At which share of C replaced by N does the maximum gap near the Fermi level of SiC (zinc blende) reach 1.068 eV, within 0.030 eV? We answer this with calculations using PBEsol in VASP. Runs are available at 0, 3.7, 6.25 and 12.5 % and at no other settings.

Our starting point is 0 %, which gives 1.235 eV. The value from the first run, made at the end of the range, is too high. The remaining settings all lie on one side, so 6.25 % comes next. It yields 1.072 eV. This lies within the tolerance, so we are done.